Calculations with PBE+D3(BJ) in SIESTA are run on 12 crystals that contain arsenic in turn. The aim is a density of 4.909 g/cm³. The tolerance is 0.100 g/cm³. The search uses the known mean atomic mass of each candidate, given below.

```
candidate,mean atomic mass (u)
InBAsP (R3m),57.9
NaMgAs (P4/nmm),40.7
Ga3As2N (I-4m2),62.2
Al2In3As3P2 (R3m),68.5
Al8As3P5 (Pm),37.2
CsRb3As4O8 (Pm),51.1
GaAlAs2 (Pmn2_1),61.6
GaIn3As4 (R3m),89.2
AlGaIn2As4 (P-42m),78.3
Al3AsP2 (Imm2),36.3
LaAsO4 (I4_1/amd),46.3
BiAsTe2Se (R3m),123.6
```

The choice of candidates is guided by earlier results for crystals that contain arsenic. In these, the density is mostly higher when the mean atomic mass is higher.

The search begins with NaMgAs, which gives a density of 3.031 g/cm³. The value is too low. AlGaIn2As4 is calculated next, because its mean atomic mass of 78.3 u is higher. The result is 5.001 g/cm³. This crystal meets the tolerance. The search among candidates is complete.